### Search over biaxial strain in the plane normal to [001] for a target volume per atom of MoSe2 (2H-MoS2 type)

It is to be determined at which biaxial strain in the plane normal to [001] the volume per atom of MoSe2 (2H-MoS2 type) is 18.56 Å³, with a tolerance of 0.06 Å³. PBEsol calculations in the unnamed plane-wave code are used for this. Runs are possible at -2.23, -1, 0 and +2.14 % and at no other settings.

A first run was made at -1 %, giving 18.28 Å³.

The value obtained so far is too low. Since stretching a crystal usually gives it more volume, the next run is made with 0 %, which gives 18.57 Å³.

The tolerance is met, so the search is ended here.